## Tuning the volume per atom of AlGaIn2Sb4 (Cm) by biaxial strain in the (001) plane

The aim was to find the biaxial strain in the (001) plane at which the volume per atom of AlGaIn2Sb4 (Cm) reached 34.2 Å³, within 0.1 Å³. This was done with PBE calculations in VASP. Runs could be performed only at 0, +1.5, +3 and +4.5 %.

At +4.5 %, the first run gave 35.0 Å³. The result up to this point had been too high. As stretching a crystal usually gives it more volume, +3 % lay on the side that should correct this, and it gave 34.4 Å³. The change had been in the right direction but too small, so +1.5 % was tried next and gave 33.8 Å³. The target of 34.2 Å³ lay between the results for +1.5 % and +3 %, which were neighbouring settings, but neither result was within the tolerance. The closer of the two was +3 %, with 34.4 Å³. A straight line between the two results reached the target at about +2.5 %.